Calculations with HSE06 in VASP 6.6.1 determine the pressure at which the band gap of SiS2 (I-42d) comes to 3.79 eV, within 0.05 eV. Calculations are available only at 0, 1.5, 3 and 6 GPa.

A first run at 0 GPa yields 4.30 eV. The first run used an extreme setting and gave a value that is too high, which leaves settings on one side only. The next is 3 GPa, giving 3.79 eV. The result is within the tolerance, so the search stops here, after two runs.